The aim is to identify which of 12 crystals of space group P2/c has a formation energy of -1.57 eV/atom, within 0.10 eV/atom. The formation energy is calculated for one candidate at a time, using PBEsol in VASP 6.6.1. Earlier calculations provide the mean nearest-neighbour distance for every candidate, as summarised in the following table.

```json
[
  {"candidate": "K3SbO4", "mean nearest-neighbour distance (Å)": 2.230},
  {"candidate": "ScTaO4", "mean nearest-neighbour distance (Å)": 1.955},
  {"candidate": "Co4PdPt2Ir", "mean nearest-neighbour distance (Å)": 2.590},
  {"candidate": "Mg2ZnSn2", "mean nearest-neighbour distance (Å)": 2.744},
  {"candidate": "NbSnO4", "mean nearest-neighbour distance (Å)": 1.980},
  {"candidate": "TiSiGe", "mean nearest-neighbour distance (Å)": 2.537},
  {"candidate": "HfWSi4", "mean nearest-neighbour distance (Å)": 2.531},
  {"candidate": "AuPdSn8", "mean nearest-neighbour distance (Å)": 2.803},
  {"candidate": "TaBi2SbO8", "mean nearest-neighbour distance (Å)": 1.957},
  {"candidate": "YTaO4", "mean nearest-neighbour distance (Å)": 1.978},
  {"candidate": "TaNbSb4", "mean nearest-neighbour distance (Å)": 2.838},
  {"candidate": "LaTaO4", "mean nearest-neighbour distance (Å)": 2.006}
]
```

The selection of candidates is guided by earlier results for crystals of space group P2/c, in which a larger mean nearest-neighbour distance mostly goes with a higher formation energy.

The first calculation is carried out for YTaO4 and yields a formation energy of -3.37 eV/atom. The value lies below the target. The search therefore moves to HfWSi4, whose mean nearest-neighbour distance of 2.531 Å is larger, and obtains -0.46 eV/atom. The straight line through the two latest results reaches the target at a mean nearest-neighbour distance near 2.320 Å. K3SbO4, whose mean nearest-neighbour distance of 2.230 Å is the closest among those left, gives -1.63 eV/atom. This is the crystal that was sought, and the search concludes here.